This search looks for the biaxial strain in the (001) plane at which the volume per atom of LiDyPd4 (F-43m) comes to 16.79 Å³, to within 0.02 Å³. PBEsol calculations, run in VASP 6.6.1. We can compute at -2.25, -1.5, -0.75 and 0 %, and at no setting in between.

The starting run, at 0 %, yields 17.18 Å³. As stretching a crystal usually gives it more volume, a value that is too high calls for a step toward -1.5 %. That run gives 16.89 Å³. A straight line through the last two runs reaches the target near -2.02 %. Nearest available setting -2.25 % gives 16.78 Å³. The target is met within tolerance after three runs. No further runs.